Question: which of 12 films that contain sulfur has an ionisation energy of 6.09 eV, within 0.09 eV? The ionisation energy is calculated with PBEsol in VASP 6.6.1, one candidate at a time. Known band gap, taken from earlier calculations, per candidate:

| candidate | crystal structure | film | band gap (eV) |
|---|---|---|---|
| BaSnS2(010) | P2_1/c | 12.0 Å | 1.720 |
| MgPbSeS(11-20) | R3m | 6.0 Å | 0.885 |
| LaAgSO(100) | P4/nmm | 8.1 Å | 1.231 |
| Al6SeC3S2(10-10) | P31m | 15.5 Å | 1.456 |
| CdS(110) | zinc blende | 4.2 Å | 2.090 |
| Mg4TeS3(11-20) | P3m1 | 10.4 Å | 2.292 |
| Zn3Hg2S5(11-20) | – | 8 Å, S at the surface | 1.517 |
| MgS(10-10) | wurtzite | 13.9 Å | 3.166 |
| CsLuS2(11-20) | P6_3/mmc | 9.9 Å | 2.087 |
| Cd2PbS3(100) | Imm2 | 6.3 Å | 1.550 |
| SnPbSeS(11-20) | P3m1 | 4.1 Å | 1.359 |
| LaYS3(11-20) | P3m1 | 4.5 Å | 2.108 |

Among films that contain sulfur, those with a larger band gap mostly have a higher ionisation energy. The search uses this.

The first candidate is BaSnS2(010). Its ionisation energy is 3.78 eV. This is too low. The next candidate is MgS(10-10), whose band gap is larger, at 3.166 eV. It gives 6.41 eV. Too high. Next is a crystal with a smaller band gap, Mg4TeS3(11-20) at 2.292 eV. Result: 5.54 eV. The search ended without a match after three runs. The results so far and the search rule place the wanted band gap between 2.292 eV and 3.166 eV. None of the untried candidates falls in that range. The closest result was that of MgS(10-10), with 6.41 eV.